The question here is which pressure gives PtS (P4_2/mmc) a mean nearest-neighbour distance of 2.3350 Å, to within 0.0040 Å. Calculations with PW91, run in SIESTA, are used to answer it. We can perform runs at 0, 4, 8 and 16 GPa, but at no other settings.

Starting at 0 GPa, the result is 2.3440 Å.
Because pressure usually brings the atoms closer together, a result that is too high tells us which side to search next. The protocol takes 8 GPa and obtains 2.3058 Å.
The target is enclosed by the runs at 0 GPa and 8 GPa. A run at 4 GPa, inside that range, gives 2.3232 Å.
The target of 2.3350 Å is bracketed by the neighbouring settings 0 GPa and 4 GPa, but it is reached by neither of them within the tolerance. The smaller deviation belongs to 0 GPa, with 2.3440 Å. Drawing a straight line between the two results, the target would lie at about 1.7 GPa.